For MgO (rock salt), the share of Mg replaced by Cd is varied until the Young's modulus comes to 185 GPa within 9 GPa, with each run calculated by PBEsol in VASP. For now, the runs are limited to the settings 0, 25, 50, 75 and 100 %.

The first run, at 100 %, gives 132 GPa.

Too low at the extreme setting means the remaining settings are all on one side. The next run uses 50 % and returns 183 GPa.

Here the result falls within the tolerance around the target 185 GPa, and the search ends.